At which strain along [100] under uniaxial stress does the volume per atom of W2MoSi6 (C222) come to 13.578 Å³, within 0.010 Å³? The question was answered with PBE calculations carried out in CP2K. Runs are available at 0, +0.8, +1.6 and +2.4 % and at no other settings, which means the setting in question can only be one of these.

At +1.6 %, the first value obtained is 13.712 Å³. It is known that stretching a crystal usually gives it more volume. With the current value too high, this pointed the search toward +0.8 %, and the run there gave 13.643 Å³. From a straight line through the last two runs, the target should be reached at about +0.05 %. The next run is therefore made at 0 %, the nearest setting available, and gives 13.576 Å³. Since the value is within the tolerance, the search ends at this run, having used three runs in total.

Each run mentioned above appears in the table that follows, listed in the sequence in which it was made.

| strain (%) | volume per atom (Å³) |
|---|---|
| 1.6 | 13.712 |
| 0.8 | 13.643 |
| 0 | 13.576 |